Task: find the share of B replaced by Al at which the in-plane Young's modulus of BN (single layer) reached 177.81 N/m, within 8.00 N/m. Calculations were run with PBEsol in VASP. Only the settings 0, 25, 50, 75 and 100 % were available for runs.

The series began at 75 %, with a result of 135.39 N/m. Since the value was too low and one run gave no direction, the next run was placed at 50 %. Result: 147.11 N/m.

The change went toward the target but did not reach it. A run further on, at 25 %, gave 183.31 N/m. The search ended here, since the result was inside the tolerance. Total: three runs.